# Biaxial strain in the (001) plane as a route to a target mean nearest-neighbour distance in ZrHf2SnS8 (P2/m)

At what biaxial strain in the (001) plane does the mean nearest-neighbour distance of ZrHf2SnS8 (P2/m) reach 2.553 Å within 0.001 Å? Runs with MACE-MPA-0+D3(BJ) in MACE 0.3.16 settle this. Calculations are available only at 0, +1.2, +2.4 and +3.6 %, so the answer must be chosen from these settings.

The first run, at +1.2 %, gives 2.563 Å. The value so far is too high. Since stretching a crystal usually moves its atoms apart, the next run uses 0 %, which gives 2.553 Å. This agrees with the target of 2.553 Å within the tolerance, so the search ends after two runs.